I searched for the share of P replaced by Bi that gives GaP (zinc blende) a gap between filled and empty levels of 1.165 eV, accepting a deviation of 0.100 eV. All runs used r2SCAN with the unnamed code. Please keep in mind that only 0, 3.7, 6.25 and 12.5 % can be computed. Intermediate settings are not accessible.

At 0 %, the calculation gives 1.845 eV. With the first run at the end of the available range giving a value that is too high, all remaining settings lie on one side of it. Of these, 6.25 % is tried next and gives 1.466 eV. Linearly, the target would be reached at about 11.2 %. The nearest setting available is 12.5 %, and it yields 0.788 eV. The target of 1.165 eV falls between the results obtained at the neighbouring settings 6.25 % and 12.5 %. Neither is within the tolerance, so no setting is found. The closest result is the one for 6.25 %, namely 1.466 eV. A linear estimate between the two points gives about 9.0 %.